Which of 11 crystals that contain gallium has a formation energy of -0.4596 eV/atom, within 0.0300 eV/atom? To answer this, the formation energy is computed with PBEsol, using VASP 6.6.1, for one candidate at a time. The table below lists the mean nearest-neighbour distance of each candidate, taken from earlier calculations.

| candidate | structure | mean nearest-neighbour distance (Å) |
|---|---|---|
| Y6GaInC2 | Fm-3m | 2.62 |
| AlGaIn2BSb5 | C2 | 2.52 |
| AlGa7Sb2As6 | Pm | 2.48 |
| YAl2Ga2InN6 | C2 | 1.98 |
| Y2GaInO6 | R3 | 2.08 |
| GaInSb2 | R3m | 2.69 |
| AlGa2P3 | C2 | 2.36 |
| Ga4Sb2AsP | Pm | 2.45 |
| LiGaPd2 | Heusler | 2.58 |
| AlGa5N6 | Pm | 1.93 |
| Al2Ga2Bi2Se9 | Pbam | 2.47 |

The choice is guided by earlier results for crystals that contain gallium, in which a larger mean nearest-neighbour distance was mostly accompanied by a higher formation energy.

The first calculation is made for AlGa7Sb2As6 and yields -0.2368 eV/atom. The value exceeds the target. The next choice is AlGa2P3, which has a smaller mean nearest-neighbour distance of 2.36 Å, and the calculation gives -0.4588 eV/atom. This crystal meets the target of -0.4596 eV/atom within the tolerance, and the search ends after two runs.